### Matching a wanted band gap across crystals that contain lithium

Sought among 12 crystals that contain lithium: a band gap of 0.402 eV, within 0.100 eV. Candidates are calculated one at a time with PBEsol in Quantum ESPRESSO.

The mean nearest-neighbour distance of the candidates, from earlier calculations:

| candidate | structure | mean nearest-neighbour distance (Å) |
|---|---|---|
| LiAg7O4 | C2/m | 1.98 |
| Li8SeS3 | Pm-3m | 2.47 |
| LiAsCl6 | R-3 | 2.32 |
| Li3Bi | Fm-3m | 2.88 |
| Li2MgIn | Heusler | 2.87 |
| BaLiH3 | cubic perovskite | 2.14 |
| NaLiTi4O8 | F-43m | 2.01 |
| Li3SbTe4 | Pm-3m | 2.94 |
| KLiS2 | P6_3/mmc | 2.50 |
| LiAl2AuPd4 | R-3m | 2.55 |
| Li5Mg | P-6m2 | 3.07 |
| LiYO2 | I4_1/amd | 2.22 |

The search is guided by earlier results for crystals that contain lithium: where the mean nearest-neighbour distance is larger, the band gap is mostly smaller.

LiYO2 first. Its band gap comes out as 4.320 eV. Above the target, so a larger mean nearest-neighbour distance is tried next. Li5Mg, at 3.07 Å, gives 0.000 eV. By a straight line through the last two results, the target lies near a mean nearest-neighbour distance of 2.99 Å. Li3SbTe4, at 2.94 Å, comes nearest and gives 0.000 eV. Since the target is undershot, the next candidate is Li3Bi, whose mean nearest-neighbour distance is smaller at 2.88 Å, and it returns 0.389 eV. Match found after four runs: this crystal meets 0.402 eV within tolerance.